The aim is to find the strain along [11-20] under uniaxial stress at which AlGaCu2O4 (P-3m1) has a uniaxial stress of 1.92 GPa to within 0.20 GPa. Each run is a SevenNet-0 calculation in SevenNet 0.13.0. Only -1, -0.5, +0.5 and +1 % can be used as settings for the runs.

Starting from -0.5 % gives -1.00 GPa. The value so far is too low. Since more stretching needs more tensile stress, the next run uses +0.5 %, which gives 0.97 GPa. A straight line through the two latest results crosses the target at roughly +0.98 %. With +1 % as the nearest available setting, the run gives 1.90 GPa. This is within the tolerance, so the search ends after three runs.